**Crystals that contain tantalum: identification of a crystal with a specified minimum direct gap**

Among 9 crystals that contain tantalum, a crystal with a minimum direct gap of 4.14 eV, within 0.10 eV, was sought. The minimum direct gap was calculated for one candidate at a time with PBEsol in VASP.

Values of the formation energy from earlier calculations are collected below for all candidates.

| candidate | formation energy (eV/atom) |
|---|---|
| LaLuTaNbO8 (P2) | -3.2726 |
| Ta2Zn2O7 (Fd-3m) | -2.2136 |
| LaTaO4 (C2/c) | -3.3292 |
| TaNbCu2O6 (R-3) | -2.0392 |
| Ba2LaTaO6 (Pmm2) | -3.0729 |
| Ba3SrTa2O9 (P6_3/mmc) | -3.0848 |
| TaVAl2O8 (P2) | -2.8378 |
| TaAlPb2O6 (P4/mmm) | -2.3056 |
| TaAlO4 (I4_1/amd) | -2.9355 |

Earlier results for crystals that contain tantalum show that those with a higher formation energy mostly have a smaller minimum direct gap. This trend guided the choice of candidates.

The calculation for TaVAl2O8, taken first, yields 1.91 eV. This is below the target, so a crystal with a lower formation energy was chosen next: LaTaO4, whose formation energy is -3.3292 eV/atom. It gives 4.13 eV. With this result within the tolerance, the search is complete. It required two runs.